Among 12 crystals of space group P6_3/mmc, one with a band gap of 3.538 eV, within 0.100 eV, was searched for by calculating candidates one by one with PBEsol in FLEUR MaX-R8.1. Each structure had been relaxed with PBE before the present calculations. The mean atomic mass of each candidate is already known and listed below.

| candidate | mean atomic mass (u) |
|---|---|
| WP | 107.4 |
| AlCuO2 | 30.6 |
| SrGa2P2 | 57.8 |
| VHI | 59.6 |
| SrReH9 | 25.7 |
| GaCuO2 | 41.3 |
| LaMoGe3 | 90.5 |
| AgBiO2 | 87.2 |
| InCuO2 | 52.6 |
| Nb2SnC | 79.1 |
| Ba3SbN | 109.6 |
| CsMgCl3 | 52.7 |

For crystals of space group P6_3/mmc, earlier results indicate that the band gap is mostly smaller where the mean atomic mass is higher. This served as a guide in the search. With WP as the first candidate, the band gap is 0.000 eV. Being too low, the value calls for a lower mean atomic mass. For GaCuO2, with 41.3 u, the result is 0.719 eV. With the value below the target, we turned to SrReH9, whose mean atomic mass is lower at 25.7 u, giving 3.537 eV. This crystal is therefore the one sought, and the search ended after three runs.